The task is to pick, from 11 crystals of the CsCl type that contain tin, a crystal whose volume per atom is 21.74 Å³, within 0.50 Å³. The volume per atom is computed with r2SCAN in VASP, one candidate after another.

As a guide, the mean atomic mass of all candidates is listed here.

| candidate | mean atomic mass (u) |
|---|---|
| SnBi | 163.8 |
| AgSn | 113.3 |
| InSn | 116.8 |
| PtSn | 156.9 |
| NiSn | 88.7 |
| CuSn | 91.1 |
| SnTe | 123.2 |
| SnSb | 120.2 |
| SnPb | 163.0 |
| AuSn | 157.8 |
| CoSn | 88.8 |

For crystals of the CsCl type that contain tin, earlier results show that those with a higher mean atomic mass mostly have a larger volume per atom. That helps decide which candidate to try next. For the first calculation I took NiSn. The result is 15.85 Å³. The value is below the target. A crystal with a higher mean atomic mass is needed, so I took SnTe (mean atomic mass of 123.2 u), and it gives 29.36 Å³. This is too high. Going to a lower mean atomic mass leads to CoSn, at 88.8 u, which gives 15.42 Å³. From a straight line through the two most recent results, the target should sit at a mean atomic mass of about 104.4 u. The best match left is AgSn at 113.3 u, giving 22.09 Å³. With this result the crystal counts as a match for 21.74 Å³, and no further candidates need to be checked.